# Determination of the strain along [001] under uniaxial stress at which Al3Ga5N8 (Cm) attains a specified transverse strain

At what strain along [001] under uniaxial stress does the transverse strain of Al3Ga5N8 (Cm) reach −0.18 %, within 0.04 %? Calculations with SevenNet-l3i5 in SevenNet are used to answer this. The available runs are limited to the settings -1.5, -0.75, +0.75 and +1.5 %.

A first run at −1.5 % gives 0.39 %.

The search has so far produced a value that is too high. Because a crystal that is stretched in one direction usually shrinks across it, it proceeds to −0.75 %, where the result is 0.19 %.

Linear estimation from the last two runs suggests +0.64 %. Taking the nearest available setting, +0.75 %, one obtains −0.19 %.

That result lies within the tolerance, and the search is complete.